Let's find a crystal among 10 crystals of space group Amm2 whose Debye temperature is 363 K, within 8 K. We run MACE with MACE-MPA-0 on one candidate at a time.

We start from what earlier calculations tell us about the mean nearest-neighbour distance of each candidate:

```
candidate      mean nearest-neighbour distance (Å)
Ba2Zr4SnPbO12                                 2.19
ScNbPt2                                       2.72
TiTaAl3Co                                     2.68
NiPt5SiGe3                                    2.48
ScTaPb2O6                                     2.06
Ti4V4CN7                                      2.06
PtWMoSi3                                      2.59
La2Cd3Pt3                                     2.92
Ga3BP3N                                       2.01
Fe3NiPdPt                                     2.62
```

We can use a trend from earlier results: among crystals of space group Amm2, when the mean nearest-neighbour distance goes up, the Debye temperature mostly goes down. So when the Debye temperature should be lower, we pick a candidate whose mean nearest-neighbour distance is larger.

Starting with Ti4V4CN7, the Debye temperature is 784 K. The result exceeds the target. The next choice, La2Cd3Pt3, has a larger mean nearest-neighbour distance of 2.92 Å and gives 156 K. If we draw a straight line through the last two points, the target sits near a mean nearest-neighbour distance of 2.64 Å. The nearest remaining candidate is Fe3NiPdPt, at 2.62 Å, which gives 367 K. So this crystal is the one we wanted, and we are done.